Target: a minimum direct gap of 1.967 eV for MoS2 (single layer), within 0.030 eV. The setting varied is biaxial strain in its plane, and each run is carried out with LDA in FLEUR MaX-R8.1. The crystal structures were relaxed beforehand with PBEsol. Runs are possible at -2.4, -1.2, 0, +1.2 and +2.4 % and at no other setting.

The search begins with a run at 0 %. The result is 1.808 eV. The value is below the target. With only one point, the direction is not yet known, so the next run is at −2.4 %, giving 2.119 eV.

A straight line through the last two runs reaches the target at about −1.2 %. The nearest available setting is −1.2 %, which gives 1.959 eV. The result is close enough to 1.967 eV, and the search stops here after three runs.